Which strain along [1-100] under uniaxial stress gives Co2AgPd (P-6m2) a density of 10.087 g/cm³, within 0.004 g/cm³? To find out, we calculate the density with EAM in LAMMPS 22 Jul 2025 at several settings. We can carry out runs at -1.6, -0.8, 0, +0.8 and +1.6 % and at no other settings.

Our first calculation is made at +0.8 %. It gives 10.025 g/cm³. So far the value is too low. Physics gives a clear hint here: stretching a crystal usually lowers its density. Following that hint, we move to -0.8 % and obtain 10.069 g/cm³. A linear estimate from the last two runs puts the target near -1.45 %. The nearest setting we can use is -1.6 %, and it gives 10.090 g/cm³. This result lies within the tolerance, which completes the search.